A crystal with the target surface energy among films with (110) faces that contain iron

The aim of this search is a surface energy of 2.02 J/m² within 0.04 J/m² among 10 films with (110) faces that contain iron. The surface energy of each candidate was calculated individually with PBEsol in Quantum ESPRESSO 7.5. Each candidate's mean nearest-neighbour distance was already available from earlier calculations. I list them here.

```
candidate     crystal structure   film  mean nearest-neighbour distance (Å)
Fe3Pd(110)                Fm-3m  6.2 Å                               2.4873
FeCo(110)             CsCl type  9.9 Å                               2.3881
FeCoB(110)                 Fmmm  7.1 Å                               2.0230
FeRh(110)             CsCl type  8.4 Å                               2.5286
Fe5Co2(110)                C2/m  3.8 Å                               2.3171
FeNi(110)                P4/mmm  8.7 Å                               2.4423
NbZn2Fe(110)             P4/mmm  3.9 Å                               2.4924
FeCoNi2(110)               Pmmm  6.0 Å                               2.3993
FeNiB2(110)                Amm2  6.2 Å                               1.9084
Fe2RuPb(110)            Heusler  4.3 Å                               2.5278
```

Earlier results for films with (110) faces that contain iron show that those with a larger mean nearest-neighbour distance mostly have a lower surface energy. I used this to guide the choice of the next candidate. The first candidate is FeNi(110), whose surface energy comes out as 2.78 J/m². The value is above the target. Moving to a larger mean nearest-neighbour distance, I calculated Fe2RuPb(110), whose mean nearest-neighbour distance is 2.5278 Å, and found 0.83 J/m². A straight line through the last two results puts the target at a mean nearest-neighbour distance of about 2.4756 Å. Of the remaining candidates, Fe3Pd(110) comes nearest (2.4873 Å), and it gives 2.19 J/m². The last two results, joined by a straight line, point to a mean nearest-neighbour distance of about 2.4924 Å. Among those left, NbZn2Fe(110) is closest, at 2.4924 Å. It yields 1.83 J/m². I stopped the search at this point. The results and the search rule put the wanted mean nearest-neighbour distance between 2.4873 Å and 2.4924 Å, but no untried candidate lies in this interval. Of the crystals I computed, Fe3Pd(110) came closest, at 2.19 J/m².